### Finding the biaxial strain in the (0001) plane that gives SiPbN2 (P3m1) the volume per atom we want

Here is how I looked for the biaxial strain in the (0001) plane that brings the volume per atom of SiPbN2 (P3m1) to 14.85 Å³, within 0.03 Å³. All runs used r2SCAN+rVV10 in the unnamed plane-wave code. For the setting itself, the options are limited to -1, -0.5, 0, +0.5 and +1 %.

First I tried 0 % and got 15.15 Å³. With the current value too high, and given that stretching a crystal usually gives it more volume, the sensible next step was -0.5 %. It produced 15.01 Å³. Drawing a straight line through the last two results puts the target near -1.07 %, so I went to the closest setting, -1 %, and got 14.87 Å³. That was close enough, so the search ended after three runs.